Which of the crystals of three elements has the wanted volume per atom?

In this exercise, the volume per atom of 12 crystals of three elements is calculated one at a time with MACE-MPA-0+D3(BJ) in MACE until one comes within 0.70 Å³ of 47.54 Å³.

The following table gives the mean atomic mass, which is known in advance for all candidates:

| candidate | mean atomic mass (u) |
|---|---|
| GaCuSe2 (I-42d) | 72.80 |
| MgZnO2 (Cm) | 30.42 |
| TaVO5 (I4mm) | 44.56 |
| Cs3BiBr6 (Fm-3m) | 108.71 |
| Zr3SiO8 (Amm2) | 35.81 |
| Sn2SeS3 (Pmc2_1) | 68.76 |
| Ga6As5P (P3m1) | 68.66 |
| ZnSO4 (F-43m) | 26.91 |
| Sc3Ga5N8 (I-4m2) | 37.22 |
| Ga4Te3S (Cm) | 86.72 |
| BaPSe3 (P2_1/c) | 81.04 |
| YGaO3 (R32) | 41.33 |

To pick the next candidate, we use a trend seen in earlier results for crystals of three elements: a higher mean atomic mass mostly comes with a larger volume per atom.

The first candidate is MgZnO2, with a volume per atom of 11.97 Å³.

The result is too low, so the search moves to a higher mean atomic mass. For Cs3BiBr6, with 108.71 u, the value is 47.19 Å³.

This crystal matches the target of 47.54 Å³ within the tolerance, so it is the one we were looking for.